The task is to find, among 11 films with (001) faces, one with an ionisation energy of 8.2 eV (within 0.1 eV). Candidates are calculated one by one using MS2 in VASP. The structures come from an earlier relaxation with PBEsol.

For reference, the table below gives the band gap of the candidates, taken from earlier calculations.

| candidate | crystal structure | film | band gap (eV) |
|---|---|---|---|
| MgTa2O6(001) | P4_2/mnm | 18.4 Å | 2.9 |
| HfO2(001) | P2_1/c | 10.3 Å | 3.9 |
| ZnO(001) | rock salt | 8.5 Å | 0.8 |
| SnF2(001) | P4_12_12 | 12.4 Å | 3.5 |
| WPbO4(001) | I4_1/a | 8.9 Å | 3.0 |
| Sr2PbSe3(001) | – | 9 Å, Sr at the surface | 1.3 |
| SiO2(001) | – | 9 Å, O at the surface | 4.0 |
| Si5Se2O8(001) | – | 9 Å, Se at the surface | 2.8 |
| Ba2PbSe3(001) | – | 9 Å, Ba at the surface | 1.4 |
| HfTiO4(001) | P2_1 | 15.1 Å | 2.9 |
| Bi2Se3(001) | Pnma | 11.4 Å | 1.2 |

Earlier results for films with (001) faces show that those with a larger band gap mostly have a higher ionisation energy. We use this to choose the next candidate.

First up is HfTiO4(001), with an ionisation energy of 4.5 eV. The last result sits below the target. Next comes SiO2(001), with its larger band gap of 4.0 eV, and it gives 8.3 eV. This is the crystal we were looking for, so the search stops here.